A search over crystals of four elements for a target effective electron mass

The search runs over 9 crystals of four elements. The target effective electron mass is 0.40 mₑ, within 0.05 mₑ. One candidate at a time gets an mTASK calculation in VASP. Before these calculations, the crystal structures had been relaxed. The method for that was HSE06.

We start from what earlier calculations give us. That is the minimum direct gap of every candidate, listed below.

```
candidate   structure  minimum direct gap (eV)
AlAuHg2S4       I-42m                      1.0
Mg2SiSnAs4        I-4                      2.5
Cd2Si2AsP3         C2                      2.3
SrZrAl2O6         R32                      4.8
ZrAl2PbO6         R32                      3.8
NaAlHg2S4       I-42m                      2.3
AlAgHg2S4       I-42m                      1.6
Cd2Sn2AsP3         C2                      1.2
ZnAlPS            R3m                      3.8
```

Here is a rule of thumb for crystals of four elements. When the minimum direct gap is larger, the effective electron mass is mostly larger, too. Earlier results support this, and we use it to choose.

We calculate Cd2Sn2AsP3 first and get 0.09 mₑ. The value is below the target. Next comes a crystal with a larger minimum direct gap: Cd2Si2AsP3, at 2.3 eV. Its result is 0.35 mₑ. That result falls inside the tolerance. The search ends here with this crystal, after two runs.